**A search among crystals that contain chlorine for a given transverse speed of sound**

Which of 11 crystals that contain chlorine reaches a transverse speed of sound of 1.66 km/s within 0.04 km/s? We answer this by calculating each candidate in turn with PET-OMAD-S in UPET.

The known mean atomic mass of all candidates appears in the table below.

| candidate | structure | mean atomic mass (u) |
|---|---|---|
| Sr2NCl | R-3m | 56 |
| Cs4ClF3 | Pm-3m | 78 |
| Sr5Br8Cl2 | P4/n | 77 |
| LuBi2ClO4 | P4/mmm | 87 |
| Na4I3Cl | Pm-3m | 64 |
| K4ClF3 | Pm-3m | 31 |
| RbK3Cl4 | Pm-3m | 43 |
| Rb4ClF3 | Pm-3m | 54 |
| CsCl | rock salt | 84 |
| Cu2ICl | P-4m2 | 72 |
| CsGeCl3 | R3m | 62 |

Earlier results for crystals that contain chlorine show that those with a higher mean atomic mass mostly have a lower transverse speed of sound. This guides the choice of candidates. We begin with K4ClF3, which gives 2.49 km/s. Since the value lies above the target, we choose a higher mean atomic mass and calculate Na4I3Cl (64 u), which gives 1.68 km/s. With this result the search finds its crystal and stops after two runs.